Exercise: at which biaxial strain in the (110) plane does the volume per atom of InSb (zinc blende) reach 35.98 Å³, within 0.08 Å³? We answer this with HSE06 calculations in VASP 6.6.1. Consider only -1, 0, +1 and +2 %, since runs at any other setting are not possible here.

We begin at 0 % and obtain 35.03 Å³. The current result is too low. It is known that stretching a crystal usually gives it more volume. The search therefore moves to +2 %, which gives 36.01 Å³. The value is accepted. In total, two runs were made. An interpolation between the calculated points places an exact 35.98 Å³ at roughly +1.94 %.